For CoPt3Ge4 (Pm), the biaxial strain in the (010) plane giving a strain normal to the plane of −1.474 % within 0.200 % is located by calculations with MACE-MPA-0 in MACE. Runs can be performed at -1.6, -0.8, +0.8 and +1.6 %, and at no other setting.

At −1.6 %, the first run yields 2.209 %. It is known that a crystal that is stretched in a plane usually gets thinner across it. As the value was too high, the search moved to −0.8 %, and the result was 1.098 %. A linear estimate based on the last two runs points to about +1.05 %, and the nearest available setting, +0.8 %, yields −1.074 %. Not far enough yet, though in the right direction. At +1.6 %, further along, the result is −2.140 %. The search ends without a match. The settings +0.8 % and +1.6 % are adjacent, and their results bracket the target of −1.474 %, yet both fall outside the tolerance. The closest result, −1.074 %, belongs to +0.8 %. A straight line between the two results meets the target at approximately +1.10 %.

Table of all runs, listed in the order in which they were carried out:

```
strain (%)	normal strain (%)
-1.6	2.209
-0.8	1.098
0.8	-1.074
1.6	-2.140
```